The biaxial strain in the (110) plane at which the band gap of MgO (rock salt) reaches 4.13 eV, within 0.04 eV, is sought. It is determined by calculations with BEEF-vdW in VASP 6.6.1. Calculations are available only at the settings 0, +1.2, +2.4 and +3.6 %.

Starting at +3.6 %, the calculation yields 3.92 eV.

At the outermost setting used in the first run, the value came out too low, which leaves only the settings on one side. Of these, +2.4 % is taken next and gives 4.16 eV.

The tolerance is met, and no further runs are needed. In all, two runs were made.